Among 14 crystals of space group P-1, the task is to find a crystal whose volume per atom is 24.9 Å³ to within 1.0 Å³. The volume per atom is calculated with PBEsol, in VASP, candidate by candidate. Each candidate's mean atomic mass is known in advance:

```
candidate	mean atomic mass (u)
BeH2	4
BH8C2N	5
Na	23
Cu	64
ScGaI6	110
ScAl3N4	23
BaTeH6	34
TiTe2	101
Tl	204
PtS2	86
Nb	93
Sn	119
LiBiSe2	93
TiBr3	72
```

For crystals of space group P-1, earlier data link a higher mean atomic mass to a larger volume per atom in most cases, and this steers the selection.

1. The first candidate is Nb, with a volume per atom of 17.5 Å³.
2. Too low, so the search moves to a higher mean atomic mass and takes Sn, with 119 u. The result is 26.3 Å³.
3. By a linear estimate, the target corresponds to a mean atomic mass of about 115 u. Of the remaining candidates, ScGaI6 is closest at 110 u. Its result is 40.2 Å³.
4. The rule of thumb fails for ScGaI6, whose result lies further from the target. The mean atomic mass is not the only factor. The search goes on. As the value is above the target, TiTe2 is chosen next for its lower mean atomic mass of 101 u. It yields 25.4 Å³.

The search ends with TiTe2: 25.4 Å³, within tolerance, after four runs.